The aim was to identify, among 11 crystals of space group Immm that contain nitrogen, a crystal whose lattice parameter a equals 3.1174 Å to within 0.0100 Å. Calculations at the PET-OMAD-S level were run with UPET for one candidate at a time. The table below gives the previously known mean atomic mass of each candidate.

```
candidate   mean atomic mass (u)
YAl2N3                     30.82
YIn2N3                     60.09
HfTi2N3                    52.71
Sc2GaN3                    33.61
Zr2Ti2NbN5                 44.11
La3Ti2N3O4                 51.54
Ti4VCN4                    31.04
Zr2TiN3                    45.39
Sc2InN3                    41.13
Ti3C2N                     30.27
Zr4HfN5                    61.34
```

For crystals of space group Immm that contain nitrogen, it was found earlier that the lattice parameter a is mostly larger where the mean atomic mass is higher. This trend is used in selecting candidates.

The first candidate was Ti3C2N, for which a lattice parameter a of 3.0110 Å was obtained.

Since the last result was too low, a candidate with a higher mean atomic mass was taken. For Sc2GaN3 (33.61 u), 3.1022 Å was obtained.

A result below the target was obtained, so Sc2InN3 was selected, having a higher mean atomic mass of 41.13 u. The calculation gave 3.2118 Å.

The search was ended without a match. From the results obtained so far and the rule by which the search was guided, the mean atomic mass of the wanted crystal is expected to lie between 33.61 u and 41.13 u, but none of the untried candidates falls in that interval. The closest result was obtained for Sc2GaN3, with 3.1022 Å.